# The bulk modulus of crystals that contain zirconium and a search for a target value

Which of 13 crystals that contain zirconium has a bulk modulus of 267.26 GPa, within 7.00 GPa? Calculations in UPET 0.3.1 with PET-OMat-S answer this, one candidate after another. For each candidate, earlier calculations provide the volume per atom. The table collects these values.

```
candidate,structure,volume per atom (Å³)
Li4ZrTi3,I4mm,19.40
ZrTi2CN2,P3m1,10.72
Zr2Hf3CN4,R3m,12.04
ZrTaNbGa9,Cm,16.55
ZrPt7Si5Ge3,Pm,16.45
ZrHf2W3N6,P-6,11.83
ZrAlC2,P4/mmm,11.74
ZrHfNb2N4,Pmc2_1,11.36
ZrCo6Si5Ge,P6mm,12.24
ZrHf5N6,P-3m1,11.74
ZrTiRuN3,P3m1,10.50
ZrNb3C2N2,P3m1,11.45
ZrRu3,Cu3Au type,15.55
```

For crystals that contain zirconium, earlier results link volume per atom and bulk modulus. When the volume per atom is larger, the bulk modulus is mostly lower. This guides the search.

The search begins with ZrRu3, which gives 210.61 GPa. The value is too low. We therefore choose a crystal with a smaller volume per atom. That crystal is Zr2Hf3CN4, with 12.04 Å³. It gives 241.66 GPa. The result is too low. The search moves to a smaller volume per atom. The next candidate is ZrHfNb2N4, at 11.36 Å³. It yields 279.71 GPa. A linear estimate from the last two results points to a volume per atom of about 11.58 Å³. The closest remaining candidate is ZrNb3C2N2, with 11.45 Å³. Its result is 267.82 GPa. This is within the tolerance of the target. This crystal is the one we were looking for.